# Finding the strain along [100] under uniaxial stress that gives Zn2Hg2SeS3 (Pmm2) a chosen volume per atom

I wanted to know at which strain along [100] under uniaxial stress the volume per atom of Zn2Hg2SeS3 (Pmm2) reaches 23.057 Å³, within 0.010 Å³. I answered this with calculations using Stillinger-Weber in LAMMPS. The answer has to come from runs at -1.6, -0.8, 0, +0.8 and +1.6 %, as I cannot run at any other setting.

My first run was at 0 %, and the result is 23.128 Å³. So far the value is too high. Since stretching a crystal usually gives it more volume, I moved to −1.6 %, which gives 22.997 Å³.

Drawing a straight line through the last two points puts the target at about −0.87 %. At −0.8 %, the closest available setting, the result is 23.062 Å³. The result meets the target of 23.057 Å³ within the tolerance, so the search ends after three runs.